# Step by step: screening crystals that contain gallium for their effective hole mass

Our question: among 12 crystals that contain gallium, which one has an effective hole mass of 0.40 mₑ, to within 0.01 mₑ? Each candidate is calculated separately with PBE+D3(BJ) in the unnamed plane-wave code. Before we start, it helps to look at the band gap of each candidate, which is known from earlier calculations.

\begin{tabular}{lr}
\hline
candidate & band gap (eV) \\
\hline
Ga2TeSe (P6\_3mc) & 0.4 \\
GaInSe2 (P6\_3mc) & 0.4 \\
Ga8Te2Se3S3 (P3m1) & 0.5 \\
GaIn3Se4 (Cm) & 0.3 \\
Al3GaIn4Se6S2 (P3m1) & 1.0 \\
Ga12Te9SeS2 (P31m) & 0.4 \\
Ga3SeS2 (C2/m) & 1.2 \\
Al3GaTe2Se2 (P3m1) & 0.8 \\
GaIn2Se3 (P1) & 0.4 \\
Al3Ga5Se8 (P3m1) & 1.0 \\
GaInSe2 (Pm) & 0.5 \\
Al2GaBN4 (P-6m2) & 1.8 \\
\hline
\end{tabular}

Earlier results for crystals that contain gallium show that those with a larger band gap mostly have a larger effective hole mass. We can use this to guide our choice.

The first candidate is Ga12Te9SeS2, and its effective hole mass comes out as 0.24 mₑ.

The result is below the target. Following the rule of thumb, we move to a larger band gap and choose Al3GaIn4Se6S2 (1.0 eV), which gives 0.32 mₑ.

Too low. The next candidate should have a larger band gap, so we take Ga3SeS2, at 1.2 eV, and get 0.33 mₑ.

We are below the target, so we go to Al2GaBN4, whose band gap of 1.8 eV is larger. This gives 0.52 mₑ.

The search is now finished, and it has not found the crystal we were after. From the rule behind the search and the values computed so far, the band gap should fall between 1.2 eV and 1.8 eV. Checking the remaining candidates shows that none of them is in this range. The nearest result came from Ga3SeS2, at 0.33 mₑ.